### Determination of the strain along [001] under uniaxial stress at which InSb (Pmna) attains a target volume per atom

For InSb (Pmna), the strain along [001] under uniaxial stress giving a volume per atom of 28.148 Å³, with a tolerance of 0.030 Å³, was searched for. The calculations were carried out at the PET-MAD-S 1.6 level using UPET. No runs can be carried out except at -3, -1.5, 0, +1.5 and +3 %.

The first run, at 0 %, gave 27.891 Å³. So far the result is too low. It is known that stretching a crystal usually gives it more volume. Accordingly, +1.5 % is chosen as the next setting, and 28.047 Å³ is obtained.

A straight line through the last two runs reaches the target at about +2.5 %. The nearest available setting, +3 %, was used next and gave 28.156 Å³. The target of 28.148 Å³ is thus met within the tolerance, and the search is ended after three runs.